Among 14 crystals that contain molybdenum, we look for one whose bulk modulus equals 53 GPa, within 1 GPa, calculating one candidate after another with SevenNet-0+D3(BJ) in SevenNet 0.13.0. Earlier calculations give the volume per atom of each candidate, as listed below.

```
candidate          volume per atom (Å³)
Mo2TeSeS2 (Pm)                    20.01
CrMoS4 (P-6m2)                    16.32
Mo2TeSe3 (P-3m1)                  21.18
WMoTe4 (Cm)                       24.36
Mo4TeSe7 (Pm)                     20.74
WMoTe2Se2 (P-6m2)                 22.15
Mo4Te3Se5 (Pm)                    22.01
Mo2TeS3 (Imm2)                    19.46
WMo3Se2S6 (Imm2)                  17.86
MoTeSe (P-6m2)                    22.16
WMo3S8 (Pmm2)                     17.11
MoTeSe (R3m)                      22.38
WMoSe2S2 (P-6m2)                  18.62
W2MoSe3S3 (Cm)                    18.67
```

Earlier results for crystals that contain molybdenum show that those with a larger volume per atom mostly have a lower bulk modulus. This guides the choice of the next candidate. A calculation on WMoSe2S2 opens the search and returns 59 GPa. Since the value is too high, the next choice is Mo2TeSeS2, with a larger volume per atom of 20.01 Å³. The calculation returns 56 GPa. A straight line through the last two results puts the target at a volume per atom of about 21.40 Å³. Of the remaining candidates, Mo2TeSe3 comes nearest (21.18 Å³) and gives 59 GPa. Contrary to the rule of thumb, Mo2TeSe3 lands further from the target, which shows that the volume per atom is not the only factor. We continue. To bring the result down toward the target, we choose a larger volume per atom: MoTeSe (P-6m2) with 22.16 Å³, giving 63 GPa. For MoTeSe (P-6m2), the rule of thumb fails: the result moves away from the target. The volume per atom is therefore only a rough guide, and we keep searching. Since the value is too high, the next choice is WMoTe4, with a larger volume per atom of 24.36 Å³. The calculation returns 50 GPa. This is too low, so the next candidate has a smaller volume per atom: MoTeSe (R3m), at 22.38 Å³. It gives 53 GPa. This crystal matches the target of 53 GPa, so no further candidate is needed.